The goal is a maximum atomic spin moment of 1.39 μB, within 0.10 μB, and the candidates are 12 crystals that contain nickel. Calculations with PBE in VASP 6.6.1 are done for one candidate at a time. The table below lists the volume per atom of every candidate, taken from earlier calculations.

```
candidate	structure	volume per atom (Å³)
KIn9Ni2	P6/mmm	24.9
MnInNi4	P6_3mc	12.9
InCo12Ni10Si6	F-43m	11.9
La2ZrCo10Ni6	R3m	13.5
K2NiPbAs2	Cmce	28.5
MnAl3Ni4	Im-3m	12.1
FeNi2Hg3	Fd-3m	16.5
ScIn2Ni2	P4/nmm	19.0
LuNi9Si4	I4/mcm	12.2
MgNiO2	R-3m	9.4
Nb4Zn5Ni3	P6_3/mmc	14.3
Fe6NiCu	P4/mmm	11.7
```

For crystals that contain nickel, earlier results indicate that the maximum atomic spin moment is mostly smaller where the volume per atom is larger. The choice of candidates follows this trend.

A first calculation for KIn9Ni2 gives a maximum atomic spin moment of 0.00 μB. This is too low, so the next candidate has a smaller volume per atom: ScIn2Ni2, whose volume per atom is 19.0 Å³. It gives 0.00 μB. Since the value is too low, the next choice is La2ZrCo10Ni6, with a smaller volume per atom of 13.5 Å³. The result is 1.45 μB. This is the crystal the search was looking for.